# Targeting a prescribed volume per atom of ZnBeTeSe (Pmm2) via the biaxial strain in the (010) plane

For ZnBeTeSe (Pmm2), the biaxial strain in the (010) plane required for a volume per atom of 22.590 Å³ within 0.040 Å³ is located by successive MACE-MPA-0 runs in MACE. Calculations are available only at the following settings: -3, -2, -1 and 0 %.

The first setting, 0 %, yields 23.215 Å³. The result so far is too high. Given that stretching a crystal usually gives it more volume, -2 % is chosen next and yields 22.616 Å³. This meets the target of 22.590 Å³ within tolerance, and the search stops.